In this example we had 11 crystals of the Cu3Au type and wanted to find one with an elastic constant C11 of 93.71 GPa, within 9.00 GPa. We calculated the elastic constant C11 with CHGNet 0.3.0 in the chgnet package, one candidate at a time.

We began by looking up the volume per atom of each candidate, which earlier calculations had already provided. These values are collected here.

| candidate | volume per atom (Å³) |
|---|---|
| NbRh3 | 14.9 |
| MgZr3 | 22.6 |
| NbIr3 | 15.2 |
| LuMg3 | 24.6 |
| Ru3Mo | 14.4 |
| MnPt3 | 15.2 |
| Fe3Sn | 13.9 |
| MgPd3 | 15.7 |
| GdIn3 | 25.5 |
| AlPt3 | 15.1 |
| LaPd3 | 18.9 |

Among crystals of the Cu3Au type, a larger volume per atom had mostly gone together with a lower elastic constant C11 in earlier results. This pattern helped us decide which candidate to try.

As the first candidate we took NbRh3. The result was 278.09 GPa. Since the value was too high, the next candidate needed a larger volume per atom. We took LuMg3 (24.6 Å³), which gave 55.54 GPa. A straight line through the last two results put the target at a volume per atom of about 22.9 Å³. Of the candidates left, MgZr3 came nearest (22.6 Å³), and it gave 77.86 GPa. Since the value was too low, the next candidate needed a smaller volume per atom. We took LaPd3 (18.9 Å³), which gave 122.27 GPa. This search did not find a crystal, and it is worth seeing why it stopped. The results so far, read through the search rule, placed the wanted volume per atom between 18.9 Å³ and 22.6 Å³, and no untried candidate lay in that range. The closest one was MgZr3, with 77.86 GPa. In total the search took four runs.